# Adjusting the biaxial strain in its plane to obtain a chosen mean nearest-neighbour distance for SiSnSe2S2 (single layer)

To find the biaxial strain in its plane at which SiSnSe2S2 (single layer) has a mean nearest-neighbour distance of 2.4848 Å, within 0.0020 Å, a series of MACE-MPA-0 calculations was run in MACE. Only the settings 0, +1.5, +3 and +6 % were available for the runs.

We start at 0 %, where the calculation yields 2.4367 Å. At this point the result is too low. It is known that stretching a crystal usually moves its atoms apart. This points the search toward +1.5 %, where the value is 2.4487 Å. A linear estimate from the last two results places the target near +6.0 %, so the next run is at +6 %, the closest available setting. It yields 2.4853 Å. The value is close enough to the target, and the search ends after three runs.